This record addresses the following question: at which pressure does the density of ZrHf2MoN4 (P3m1) reach 11.16 g/cm³, within 0.02 g/cm³? The answer is determined by calculations with PBEsol in VASP. Results exist for the settings 0, 2.5, 5, 7.5 and 10 GPa only. Intermediate settings were not computed.

The run at 0 GPa, the first of the series, gives 10.95 g/cm³.

As pressure raises the density, and the value obtained so far was too low, the search continued with 2.5 GPa. The result was 11.05 g/cm³.

From the last two points, a linear estimate puts the target at roughly 5.2 GPa. The nearest setting is 5 GPa, where the result is 11.15 g/cm³.

This value lies within the tolerance of the target, and the search stops after three runs.